Of 16 point defects in crystals that contain tin, which reaches a change in volume per atom of -5.9 % (tolerance 0.2 %)? Each candidate is calculated in turn with r2SCAN+D3(BJ) in VASP.

Known distance to the site's neighbours per candidate, taken from previous calculations:

| candidate | crystal structure | defect | mean distance to neighbours (Å) |
|---|---|---|---|
| SnO | P4/nmm | 25% Sb | 2.17 |
| TiSnSe3S | Pm | 16.7% As | 2.64 |
| HfSnSe4 | P-3m1 | 16.7% Nb | 2.61 |
| TaSnSe2S2 | Pm | Sb-doped, cell of 24 atoms | 2.93 |
| ZrSnSe4 | P-3m1 | Bi-doped, cell of 24 atoms | 2.83 |
| Sn3Se4S2 | P-3m1 | 25% P | 2.50 |
| TiSn2S6 | P-31m | 25% Sb | 2.56 |
| ZnSnTe2 | R3m | Hg-doped, cell of 28 atoms | 2.78 |
| GeSn | P-3m1 | 25% P | 2.53 |
| HfNbSnS6 | P3m1 | Ta-doped, cell of 36 atoms | 2.47 |
| Hf2SnS6 | P-3m1 | Br-doped, cell of 36 atoms | 2.77 |
| HfSnSe2S2 | P3m1 | I-doped, cell of 24 atoms | 2.95 |
| ZrSnSe3S | P3m1 | Al-doped, cell of 24 atoms | 2.58 |
| Sn4TeSe4S3 | P3m1 | 11.1% As | 2.70 |
| HfSnSe3S | P3m1 | Cl-doped, cell of 24 atoms | 2.78 |
| SnSe2 | CdI2 type | Ca-doped, cell of 27 atoms | 2.86 |

Earlier results for point defects in crystals that contain tin show that a larger distance to the site's neighbours mostly goes with a larger change in volume per atom. This guides the choice of the next candidate.

First candidate: GeSn with 25% P, with a change in volume per atom of -1.3 %. Since the value is above the target, Ta-doped HfNbSnS6 follows, with its smaller distance to the site's neighbours of 2.47 Å. It gives -1.4 %. A smaller distance to the site's neighbours should lower the result. Candidate SnO with 25% Sb (2.17 Å) gives -6.0 %. This crystal is the one sought. Search complete.